## Which of the crystals of space group R3 comes closest to the target Debye temperature

Which of 8 crystals of space group R3 has a Debye temperature of 475 K, within 9 K? To answer this, we calculated the Debye temperature of the candidates one at a time, with rigid-ion Morse in LAMMPS 22 Jul 2025. The following table lists the candidates together with their mean atomic mass, known in advance.

| candidate | mean atomic mass (u) |
|---|---|
| CrFe3O6 | 32 |
| MgZn3Si2Sn2O12 | 35 |
| ScAlO3 | 24 |
| Cr3FeO6 | 31 |
| Mg3ZnSi2Sn2O12 | 31 |
| Zr2CoNiO6 | 40 |
| LiAlSn2O6 | 37 |
| Sc3AlO6 | 26 |

The selection was guided by the trend seen earlier for crystals of space group R3, in which a higher mean atomic mass mostly comes with a lower Debye temperature.

1. Our starting point was LiAlSn2O6, for which the calculation gave 539 K.
2. That was higher than wanted, so the search continued with Zr2CoNiO6, which has a higher mean atomic mass at 40 u. Its result was 480 K.

That matches the target of 475 K, and the search was complete.